This search goes through 10 crystals that contain lanthanum looking for an elastic constant C44 of 107.0 GPa within 3.0 GPa. The elastic constant C44 of each candidate comes from a separate SevenNet-l3i5 calculation in SevenNet. From earlier calculations, the mean nearest-neighbour distance of every candidate is already known:

| candidate | structure | mean nearest-neighbour distance (Å) |
|---|---|---|
| LaFe2RuO6 | R3 | 2.0356 |
| La3TiAl2O9 | P4/mmm | 2.0670 |
| LaTiAl2O6 | P-3m1 | 1.9344 |
| La3GaO | Pm-3m | 2.7325 |
| La2AlFeO6 | P4/mmm | 2.0670 |
| KLaHf2Se6 | P4/mmm | 2.8014 |
| RbLaZr2O6 | P4/mmm | 2.2589 |
| LaZnSbO | P4/nmm | 2.5812 |
| La2ScAlO6 | R3 | 2.0685 |
| LaMnZn2 | P4/mmm | 2.7758 |

Previous results for crystals that contain lanthanum show elastic constant C44 mostly decreasing as mean nearest-neighbour distance increases, so the candidates are chosen with that in mind. Our first calculation is for LaFe2RuO6, with a result of 40.6 GPa. The result is below the target. Next is LaTiAl2O6, whose mean nearest-neighbour distance is smaller at 1.9344 Å, and it comes out at 109.1 GPa. This crystal meets the target within the tolerance. The search took two runs in total.